At what share of Bi replaced by P does the lattice parameter a of Ca4BiSbO (I4mm) come to 4.526 Å, within 0.007 Å? This is settled by calculations with SevenNet-0+D3(BJ) in SevenNet. No settings other than 0, 33.3, 66.7 and 100 % were accessible to the calculations.

Starting at 0 %, the result is 4.677 Å.
The value from the first run, made at an extreme setting, exceeds the target. With the search thus confined to one side, 66.7 % follows and gives 4.589 Å.
Since the last step fell short in the right direction, the next run goes on to 100 % and gives 4.529 Å.
The search thus ends after three runs, the target of 4.526 Å being met within the tolerance.